Among 14 films with (10-11) faces, the aim was a surface energy of 2.7 J/m² to within 0.1 J/m². Each candidate was calculated in turn with PET-OMat-S in UPET.

Earlier calculations had given the mean nearest-neighbour distance for every candidate, as listed below.

| candidate | crystal structure | film | mean nearest-neighbour distance (Å) |
|---|---|---|---|
| K3P(10-11) | P6_3/mmc | 8.9 Å | 3.33 |
| Ru(10-11) | hcp | 10.2 Å | 2.60 |
| HfB2(10-11) | P6/mmm | 6.4 Å | 1.99 |
| BaMg2Sb2(10-11) | P-3m1 | 7.4 Å | 2.90 |
| VCo6Ge6(10-11) | P6/mmm | 3.7 Å | 2.31 |
| GeSb2Te4(10-11) | R-3m | 11.0 Å | 2.85 |
| AgAu4(10-11) | R-3m | 10.1 Å | 2.86 |
| Ni3S2(10-11) | R32 | 12.2 Å | 2.22 |
| Fe4Co(10-11) | R-3m | 4.2 Å | 2.11 |
| Ni2Cu3(10-11) | R-3m | 6.5 Å | 2.44 |
| Ta6Al7(10-11) | R-3m | 13.1 Å | 2.65 |
| CaSi2(10-11) | R-3m | 9.7 Å | 2.60 |
| Ta2NbC3(10-11) | P-62m | 10.0 Å | 2.10 |
| Hf2SeN2(10-11) | P-3m1 | 8.4 Å | 2.20 |

In earlier results for films with (10-11) faces, the surface energy was mostly lower when the mean nearest-neighbour distance was larger. The candidates were chosen with this in mind.

1. For the first candidate, Hf2SeN2(10-11), the surface energy came out as 1.7 J/m².
2. Too low: the next choice was Ta2NbC3(10-11), whose mean nearest-neighbour distance was smaller at 2.10 Å. The result was 2.2 J/m².
3. The linear estimate pointed to a mean nearest-neighbour distance of about 2.00 Å. Among the remaining candidates, HfB2(10-11) was nearest with 1.99 Å, and it gave 2.7 J/m².

This was the crystal the search had been looking for, found after three runs.